The aim is to find the biaxial strain in the (010) plane at which Mg2Cd2SeS3 (Cmmm) has a volume per atom of 19.69 Å³, within 0.05 Å³. Each run is a PBE calculation in VASP. Only -2, -1, 0, +1 and +2 % are possible as settings for the runs.

The first run, at +2 %, gives 20.72 Å³. So far the result is too high. It is known that stretching a crystal usually gives it more volume. This points to 0 % as the next setting, which gives 20.20 Å³.

A linear estimate from the last two runs points to about −2.0 %. The closest setting on offer is −2 %. It gives 19.70 Å³. This result is close enough to the target, so no further run is needed.